Searching crystals that contain selenium for a wanted effective hole mass

Our question: which of 8 crystals that contain selenium has an effective hole mass of 0.311 mₑ, within 0.010 mₑ? We calculate the effective hole mass for one candidate at a time, with PBE+D4 in CP2K.

From earlier calculations, we have the following values of band gap.

```
candidate,structure,band gap (eV)
In2SeS,P-6m2,0.37
Zn8Te4SeS3,I-4m2,0.90
ZnCd3Te2Se2,Pm,0.39
SeS2,C2,1.20
Al2SeS,P-6m2,1.19
Sb4TeSeS2I4,Pm,1.07
Al2SeS,R3m,1.12
Cd10Te8SeS,Pm,0.34
```

For crystals that contain selenium, past results show a trend. When the band gap is larger, the effective hole mass is mostly larger as well. We let this guide the search. Candidate one is Sb4TeSeS2I4, with a result of 1.730 mₑ. Since the value exceeds the target, the next candidate should have a smaller band gap. This is Cd10Te8SeS, at 0.34 eV, which yields 0.135 mₑ. Draw a straight line through the last two results. It puts the target at a band gap of about 0.42 eV. Of the candidates left, ZnCd3Te2Se2 comes nearest, at 0.39 eV. It gives 0.158 mₑ. To bring the value up, the next candidate has a larger band gap: Zn8Te4SeS3 (0.90 eV). The result is 0.223 mₑ. So far, nothing fits. Our rule, applied to the results, narrows the band gap to the range from 0.90 eV to 1.07 eV. We have no untried crystal in that range. The best we found was Zn8Te4SeS3, at 0.223 mₑ.